The aim is to find the biaxial strain in the (111) plane at which the minimum direct gap of KF (rock salt) reaches 5.907 eV, to within 0.020 eV. Calculations with PBE in FLEUR are used for this. The available settings are limited to 0, +1.2, +2.4 and +3.6 %.

Starting at 0 % gives 5.956 eV.
The first run used a setting at one end of the available range, and its value was too high. Only settings on one side therefore remain, and the next is +1.2 %, which gives 5.873 eV.
No available setting gives 5.907 eV within the tolerance. The neighbouring settings 0 % and +1.2 % bracket it, and +1.2 % is the closer, with 5.873 eV. On a straight line between them, the target is reached at about +0.7 %.